Of 11 crystals of space group P-1, the one whose band gap equals 1.788 eV to within 0.200 eV is to be identified. Calculations are done singly, with PBE+D3(BJ) using Quantum ESPRESSO 7.5.

For all candidates, the mean atomic mass is available in advance. The values are as follows.

| candidate | mean atomic mass (u) |
|---|---|
| RbBH8O7 | 12.7 |
| HgSbS3 | 83.7 |
| InSbTe3 | 123.9 |
| CuSe2C2N2 | 39.1 |
| NaBH8O7 | 9.1 |
| As2Se3S11 | 46.2 |
| KBH8O7 | 10.0 |
| AlInAg2Cl8 | 53.4 |
| LiBH8O7 | 8.1 |
| CuC2S2N2 | 25.7 |
| IO3 | 43.7 |

For crystals of space group P-1, previous results indicate that the band gap is mostly smaller when the mean atomic mass is higher. This is used to order the candidates.

1. First, LiBH8O7 was calculated, giving 4.074 eV.
2. The result exceeds the target. The next candidate is therefore AlInAg2Cl8, whose mean atomic mass is higher at 53.4 u. Its result was 1.895 eV.

The result matches the target of 1.788 eV, so this is the crystal that was looked for. The search took two runs.